This section locates, by r2SCAN calculations in VASP, the strain along [100] under uniaxial stress for which the uniaxial stress of Ba2SrTi3O9 (Cmmm) equals −3.8 GPa within 0.7 GPa. Calculations are available only at -2.4, -1.2, +1.2 and +2.4 %.

Starting at −2.4 %, we obtain −7.6 GPa.

The value so far is too low. Since more stretching needs more tensile stress, the next run used −1.2 %, which gave −3.7 GPa.

This value falls within the tolerance, and no further runs are needed.